Find the pressure for which the lattice parameter b of SiGeO4 (P2_1) is 8.04 Å, to within 0.03 Å. The lattice parameter b comes from PBEsol calculations in Quantum ESPRESSO 7.5. The available settings are 0, 2, 4 and 8 GPa. There are no runs at any other setting.

The first run is at 0 GPa and gives 8.44 Å. The value so far is too high. Since pressure usually shortens the lattice parameters, the next setting to try is 2 GPa, on the side that this points to. It gives 8.18 Å. A straight line through the last two runs reaches the target at about 3.1 GPa. The nearest available setting is 4 GPa, which gives 8.03 Å. That is within the tolerance, so the search stops here.